## Progress report: searching crystals that contain germanium for a given minimum direct gap

I have 8 crystals that contain germanium to choose from, and I want one with a minimum direct gap of 0.39 eV within 0.02 eV. I compute the minimum direct gap for one candidate at a time, with optB88-vdW in VASP 6.6.1. Earlier calculations already provide the formation energy of each candidate. I list these values here.

```
candidate   structure  formation energy (eV/atom)
GeBi3SbSe7       P3m1                      −0.356
GeBi3SbS7        P3m1                      −0.465
GeBi3SbTe7       P3m1                      −0.196
Ru4Si3Ge           R3                      −0.414
Si3Ge            P2/m                       0.023
GeC5             P3m1                       0.794
GeTe              R3m                      −0.143
GeBi2Te4          R3m                      −0.182
```

Among crystals that contain germanium, earlier results show that a higher formation energy mostly goes with a larger minimum direct gap. I let this guide which candidate to try.

1. I started with GeC5. Its minimum direct gap comes out as 2.43 eV.
2. Since the result is too high, I moved to Ru4Si3Ge, whose formation energy is lower at −0.414 eV/atom. The result is 0.27 eV.
3. From a linear estimate over the last two runs, the formation energy should be about −0.347 eV/atom. The closest remaining candidate is GeBi3SbSe7 at −0.356 eV/atom, which gives 0.24 eV.
4. Against the rule of thumb, GeBi3SbSe7 took the result further from the target. The formation energy is clearly not the only factor, and the search goes on. Since the result is too low, I moved to GeBi3SbTe7, whose formation energy is higher at −0.196 eV/atom. The result is 0.38 eV.

This is the crystal I was looking for, so the search ends after four runs.